Our task is to find the pressure that brings the mean nearest-neighbour distance of NbSiC2 (P6_3mc) to 1.917 Å, within 0.002 Å. Each trial is a calculation with PBE, run in GPAW. The available settings are limited to 0, 4, 8, 12 and 16 GPa. Other settings cannot be computed.

We start at 0 GPa. The result is 1.967 Å. Here the result is too high. Since pressure usually brings the atoms closer together, we can tell where to look rather than guess. The next run uses 4 GPa, and it yields 1.953 Å.

From the last two points, a straight line predicts the target at roughly 14.3 GPa. At 16 GPa, the nearest available setting, we get 1.918 Å. This is within the tolerance of the target, so the search ends after three runs.

All runs mentioned above are shown in the table below. Their order follows the order of the work.

<table>
<tr><th>pressure (GPa)</th><th>mean nearest-neighbour distance (Å)</th></tr>
<tr><td>0</td><td>1.967</td></tr>
<tr><td>4</td><td>1.953</td></tr>
<tr><td>16</td><td>1.918</td></tr>
</table>